# Finding the pressure at which Ni2SbAs (P-6m2) reaches a target minimum optical phonon frequency

Question: at which pressure does the minimum optical phonon frequency of Ni2SbAs (P-6m2) reach 135.17 cm⁻¹, within 1.00 cm⁻¹? Calculations with PBE in VASP answer it. Runs are possible only at 0, 2, 4 and 8 GPa.

The first try uses 2 GPa and yields 119.07 cm⁻¹. The value lies below the target, and a single point gives no direction. We therefore try 4 GPa and get 124.46 cm⁻¹.

The linear estimate from the last two runs is about 8.0 GPa. We run at 8 GPa, the closest available setting, and get 134.48 cm⁻¹. The result is close enough to the target of 135.17 cm⁻¹. The search stops here.